In this exercise we ask at which pressure the density of GeSnO4 (C2) reaches 5.3 g/cm³, within 0.1 g/cm³. We answer the question with r2SCAN calculations in VASP. For this task, the runs have been set up at 0, 2.5, 5 and 7.5 GPa and at no other settings.

A first run at 0 GPa gives a value of 3.7 g/cm³. Since the value is too low and pressure raises the density, there is no need to test settings on the other side. The next run, at 2.5 GPa, produces 4.9 g/cm³. We are closer now, but not yet there, so we continue in the same direction to 5 GPa and obtain 5.1 g/cm³. If we draw a straight line through the two most recent results, it meets the target near 7.5 GPa. We therefore run at 7.5 GPa, the closest setting we can use, and get 5.3 g/cm³. This lies within the tolerance of the target, so the search ends here.